Among 10 crystals of three elements, a crystal with a band gap of 3.154 eV, to within 0.080 eV, was sought. Candidates were calculated one after another with HSE06, using VASP 6.6.1. These calculations were performed on structures relaxed in advance with PBEsol.

The following table gives the mean atomic mass of each candidate, which was known before the search began.

\begin{tabular}{lrr}
\hline
candidate & structure & mean atomic mass (u) \\
\hline
CdCN2 & I-42d & 38.1 \\
PbZrO3 & P4mm & 69.3 \\
CsPbI3 & Pnma & 144.2 \\
ScAl5N6 & C2/m & 22.0 \\
LiAgCl2 & R3m & 46.4 \\
NaBiF6 & Fm-3m & 43.2 \\
HgCdSe2 & P6\_3mc & 117.7 \\
GeSn3O8 & Immm & 46.4 \\
Ge3Sn3N8 & P-6 & 49.0 \\
Li3TaO4 & I4/mmm & 33.2 \\
\hline
\end{tabular}

The choice of candidates was guided by earlier results for crystals of three elements, in which the band gap was mostly smaller where the mean atomic mass was higher.

1. The first calculation, for NaBiF6, yielded 4.967 eV.
2. To lower the result, a candidate with a higher mean atomic mass was selected, namely HgCdSe2 (117.7 u). It gave 0.598 eV.
3. A straight line through the last two results put the target at a mean atomic mass of about 74.1 u. Of the candidates left, PbZrO3 came nearest, at 69.3 u, and it gave 3.179 eV.

The value agreed with the target of 3.154 eV, so this crystal was taken as the one sought.